## Searching crystals of space group C2/c for a given minimum direct gap

The search covers 14 crystals of space group C2/c and seeks a minimum direct gap of 3.1 eV, within 0.1 eV. Each step is one PBEsol calculation in VASP 6.6.1.

The table lists the known mean atomic mass of each candidate.

| candidate | mean atomic mass (u) |
|---|---|
| MgTi2ZnO6 | 28.14 |
| Cd2P3I | 74.11 |
| MnCrCdO4 | 40.48 |
| Na2TiO3 | 23.64 |
| CaPb2O5 | 66.81 |
| LaScO3 | 46.37 |
| Hg2P3Cl | 88.26 |
| Al2Ge2O7 | 28.29 |
| ScGaO3 | 32.54 |
| Ba2ZnO3 | 64.67 |
| HfSiO4 | 45.10 |
| CaSi2O5 | 22.03 |
| CaGe2O5 | 33.17 |
| CaSn2O5 | 44.69 |

Guide: among crystals of space group C2/c, earlier results link a higher mean atomic mass with a smaller minimum direct gap in most cases.

1. The first candidate is MnCrCdO4. Its minimum direct gap comes out as 0.6 eV.
2. Since the value is too low, the next candidate has a lower mean atomic mass: CaSi2O5, with 22.03 u. Result: 5.1 eV.
3. Drawing a straight line through the last two results gives a mean atomic mass of about 30.23 u. The closest remaining crystal is Al2Ge2O7, at 28.29 u, with 3.5 eV.
4. The result is above the target. A higher mean atomic mass is needed, so CaGe2O5 (33.17 u) comes next and gives 2.7 eV.
5. Linear estimate from the last two results: mean atomic mass about 30.73 u. The nearest remaining candidate, ScGaO3 at 32.54 u, gives 2.9 eV.

After five runs, the search ends without a match. The results so far and the rule that guided the search put the wanted mean atomic mass between 28.29 u and 32.54 u, but no untried candidate falls in that range. The closest result was that of ScGaO3, at 2.9 eV.